Using PET-OMat-S+D3(BJ) in UPET, we search for the biaxial strain in the (0001) plane that gives Cd2TeSe (R3m) a density of 5.815 g/cm³, within 0.020 g/cm³. Only the settings -2.4, -1.2, 0, +1.2 and +2.4 % were available for the calculations.

At 0 %, the first calculation gives 5.661 g/cm³.

The value so far is too low. Since stretching a crystal usually lowers its density, the next setting should lie on the side that corrects this, so we try -1.2 %, which gives 5.735 g/cm³.

The straight line through the last two points meets the target at roughly -2.5 %. At -2.4 %, the closest available setting, the result is 5.813 g/cm³.

Since the result now agrees with the target within the tolerance, no further runs are needed.